Calculations with PET-MAD-S 1.6 in UPET 0.3.1 are used to find the pressure at which the density of Zr3WMo2N6 (P3m1) comes to 9.395 g/cm³, allowing a deviation of 0.030 g/cm³. Calculations can be performed only at the following settings: 0, 5, 10, 15 and 20 GPa.

A first calculation at 5 GPa yields 9.211 g/cm³. The next run uses 15 GPa and gives 9.536 g/cm³. This setting was chosen because the value so far was too low, and pressure raises the density. According to a straight line through the last two points, the target lies at about 10.7 GPa. Of the available settings, 10 GPa is nearest. It yields 9.377 g/cm³. The deviation from the target is within the tolerance, and the search ends here.